This search looked for the biaxial strain in the (001) plane that brought the maximum zone-centre phonon frequency without LO shift of SnO2 (rutile) to 758.78 cm⁻¹, with a tolerance of 4.00 cm⁻¹, using PBEsol in VASP. Only the settings -4.5, -3, -1.5 and 0 % were available for the runs.

The first run, at 0 %, gave 733.09 cm⁻¹. The first run sat at one end of the range of settings and fell short of the target. With settings left on one side only, -3 % was chosen next. It gave 783.74 cm⁻¹. From the last two runs, a linear estimate placed the target near -1.5 %. The nearest available setting, -1.5 %, gave 758.35 cm⁻¹. This was within the tolerance of the target, and the search ended after three runs.

For reference, the runs described above are listed below in the order in which they were made.

```
strain (%)	max. phonon at Γ, no LO shift (cm⁻¹)
0	733.09
-3	783.74
-1.5	758.35
```